We sought the biaxial strain in the (001) plane at which the minimum direct gap of HfSi4GeN8 (Pm) reaches 2.16 eV, within 0.01 eV. The minimum direct gap was calculated with GFN1-xTB in tblite 0.8.0. Only -2.4, -1.2, 0, +1.2 and +2.4 % are available as settings for the runs.

A first calculation at +1.2 % yields 2.12 eV. Too low. The next run, at -1.2 %, shows which way to go: it gives 2.07 eV. A straight line through the last two runs points to about +3.1 %. The run at +2.4 %, the nearest setting, gives 2.16 eV. This lies within the tolerance, which ends the search after three runs.

The following table gives every run, in the order in which it was carried out.

```
strain (%)  minimum direct gap (eV)
1.2                            2.12
-1.2                           2.07
2.4                            2.16
```